**Finding the strain along [010] under uniaxial stress that gives Si2GeO6 (C222) a chosen effective electron mass**

The question here is at which strain along [010] under uniaxial stress the effective electron mass of Si2GeO6 (C222) reaches 1.497 mₑ, within 0.003 mₑ. I answered it with PBE calculations in SIESTA. We were limited to runs at 0, +1, +2 and +3 %.

I started at 0 %. This gives 1.504 mₑ.

A value above the target at the end of the range leaves only one direction open. The run with +1 % comes next and gives 1.496 mₑ. This value is close enough to 1.497 mₑ. No further runs are needed.